# Searching among crystals that contain nitrogen for a given density

Among 13 crystals that contain nitrogen, the aim is to find one whose density is 1.80 g/cm³, within 0.30 g/cm³. Each candidate is calculated in turn with r2SCAN+SOC using the unnamed plane-wave code. The mean atomic mass of each candidate is already known and is listed below:

| candidate | mean atomic mass (u) |
|---|---|
| Ti3NbAl2N2 (P3m1) | 39.8 |
| GaAlN2 (P3m1) | 31.2 |
| ZrHfMoN3 (P3m1) | 67.9 |
| Ta2V2CN (P3m1) | 81.6 |
| Si2N (rutile) | 23.4 |
| TaVN2 (Pmm2) | 65.0 |
| ScB3N4 (P-43m) | 16.7 |
| TaMo3N4 (P-6m2) | 65.6 |
| Nb2W2CN3 (P3m1) | 75.9 |
| Mo2N (rutile) | 68.6 |
| TaMoCN (R3m) | 75.7 |
| Ga3BAs3N (Cm) | 57.3 |
| TaN (rock salt) | 97.5 |

The choice is guided by a trend seen in earlier results for crystals that contain nitrogen: those with a higher mean atomic mass mostly show a higher density.

For the first candidate, Mo2N, the result is 9.22 g/cm³. The result is above the target. The next candidate, Si2N, has a lower mean atomic mass of 23.4 u and gives 1.70 g/cm³. This crystal is the one that was looked for, so the search ends after two runs.